This search goes through 14 crystals that contain nickel looking for a mean nearest-neighbour distance of 2.347 Å (tolerance 0.010 Å). Each candidate is calculated on its own, using optB86b-vdW in VASP.

For guidance, the mean atomic mass of each candidate, already known:

```
candidate           mean atomic mass (u)
NiSi (CsCl type)                    43.4
ZnNi (CsCl type)                    62.0
ZnGa2Ni (P-3m1)                     65.9
NiSi2 (fluorite)                    38.3
NiRu2 (P4/nmm)                      86.9
NiCu2Ag (P4mm)                      73.4
Co2NiSn (P4/mmm)                    73.8
Ni5GeAs (P4/mmm)                    63.0
NiRuSi4 (R-3m)                      45.4
Fe3CoNi5Pt3 (Pmm2)                  92.1
FeNiPt (P3m1)                      103.2
NiPdGe2 (Pmn2_1)                    77.6
NiSi (P2_13)                        43.4
Y2MgCdNi (Cmmm)                     74.6
```

Among crystals that contain nickel, a higher mean atomic mass mostly goes with a larger mean nearest-neighbour distance in earlier results. We use that to guide the choice. We started with NiPdGe2. Its mean nearest-neighbour distance comes out at 2.432 Å. Too high, so we chose Ni5GeAs, with a lower mean atomic mass of 63.0 u. It gives 2.393 Å. From a straight line through the last two results, we'd want a mean atomic mass near 45.8 u. NiRuSi4 comes nearest (45.4 u) and gives 2.368 Å. Since the value exceeds the target, the next candidate is NiSi (CsCl type), whose mean atomic mass is lower at 43.4 u. Its result is 2.449 Å. Not what the rule of thumb predicted: NiSi (CsCl type) is further off. Mean atomic mass isn't everything here. On to the next. Since the value exceeds the target, the next candidate is NiSi2, whose mean atomic mass is lower at 38.3 u. Its result is 2.351 Å. That matches 2.347 Å within the tolerance, so this is our crystal.